At which biaxial strain in the (001) plane does the volume per atom of GeSnSe3S (Pm) come to 24.22 Å³, within 0.03 Å³? We answer this with PET-MAD-S 1.6+D3(BJ) calculations in UPET. Runs are available at 0, +0.8, +1.6 and +2.4 % and at no other setting.

A first calculation at 0 % gives 23.64 Å³.

The value so far is too low. Since stretching a crystal usually gives it more volume, the search moves to +1.6 %, which gives 24.06 Å³.

A straight line through the last two runs reaches the target at about +2.21 %. The nearest available setting, +2.4 %, gives 24.22 Å³.

The value is close enough to the target, so the search concludes after three runs.